## Finding the biaxial strain in the (010) plane that gives Ge3Se4O2 (P1) a chosen volume per atom

Which biaxial strain in the (010) plane gives Ge3Se4O2 (P1) a volume per atom of 21.912 Å³, within 0.060 Å³? We find out by calculation with PBEsol in VASP 6.6.1. Runs are available only at -2.4, -1.2, 0, +1.2 and +2.4 %.

The search starts at 0 %, which gives 22.511 Å³.

At this point the value is too high. A known fact helps here: stretching a crystal usually gives it more volume. It points the search toward -2.4 %. The value for -2.4 % is 21.911 Å³. This falls within the tolerance. No further runs are needed.